Volume per atom of SiSn (P6_3mc) as a function of biaxial strain in the (0001) plane, and where it meets the target

For SiSn (P6_3mc), the aim is to find the biaxial strain in the (0001) plane at which the volume per atom becomes 26.761 Å³, within 0.030 Å³. This was done with r2SCAN, using the unnamed plane-wave code. Keep in mind that we can run it at -1.5, -1, -0.5 and 0 %, and at no other setting.

The first setting tried was 0 %, and it gave 27.203 Å³. The value so far is too high. Since stretching a crystal usually gives it more volume, the next setting belongs on the side that corrects this, so I tried -1 %, which gives 26.770 Å³. That meets the target within the tolerance, so there was no need to go further. In all, the search used two runs.